Aim: find which of 17 crystals that contain cadmium reaches a band gap of 4.17 eV, give or take 0.06 eV. Method revPBE+D3(BJ), program CP2K 2026.2, one crystal at a time. Before these calculations I had relaxed all crystal structures with PBE. The mean atomic mass of each candidate, known before the search:

| candidate | structure | mean atomic mass (u) |
|---|---|---|
| Mg3Zn4CdSe8 | P3m1 | 67.4 |
| Cd2CuAuPb2 | F222 | 150.0 |
| SrCdTeO | Cmcm | 85.9 |
| GaInCdO4 | Imma | 51.6 |
| ZnCdSe2 | R3m | 83.9 |
| Zn4CdSe2S3 | Cm | 62.8 |
| CaCdF4 | P4/mmm | 38.1 |
| Mg3Cd | P6_3/mmc | 46.3 |
| AlInCdO4 | Imma | 45.5 |
| AlGaIn2Cd2O8 | C2/m | 48.5 |
| ZnCdSe2 | P3m1 | 83.9 |
| MgZnCd2Te4 | Cm | 103.1 |
| Zn3Cd2Se2S3 | Cm | 67.5 |
| CdTe | wurtzite | 120.0 |
| Zn2Cd3Se2S3 | Cm | 72.2 |
| Zn3CdO4 | Pm | 46.6 |
| Cd5Se2S3 | Cm | 81.6 |

My choice follows earlier results for crystals that contain cadmium, in which a higher mean atomic mass mostly came with a smaller band gap.

First candidate: AlInCdO4. Its band gap comes out as 1.46 eV.

That is below the target. I move to a lower mean atomic mass and take CaCdF4 (38.1 u), which gives 4.19 eV.

This is the crystal I was looking for, and the search ends after two runs.